The question is which of 11 crystals of space group I4/mmm has a maximum zone-centre phonon frequency without LO shift of 282.74 cm⁻¹, within 20.00 cm⁻¹. I calculate the maximum zone-centre phonon frequency without LO shift with HSE06 in the unnamed plane-wave code, one candidate at a time.

Here is the volume per atom for each candidate, as known from earlier calculations.

```
candidate,volume per atom (Å³)
V7Cu,12.9
Ag3Pd,16.9
Hf2TaC3,11.9
Ta2Mo3,16.3
Hf3C2N,12.2
Ti3C2N,9.7
Au3Pd,16.9
Bi2SeO2,18.4
Pt2W,15.3
Ti2N2O,13.9
InCuAg2,17.3
```

I let earlier results for crystals of space group I4/mmm guide the choice. In those, the maximum zone-centre phonon frequency without LO shift is mostly lower where the volume per atom is larger.

First comes Hf2TaC3. Its maximum zone-centre phonon frequency without LO shift is 678.93 cm⁻¹.

The value is too high. Next is Ta2Mo3, with a larger volume per atom of 16.3 Å³, and it gives 276.16 cm⁻¹.

This lies within the tolerance, so the search ends with this crystal after two runs.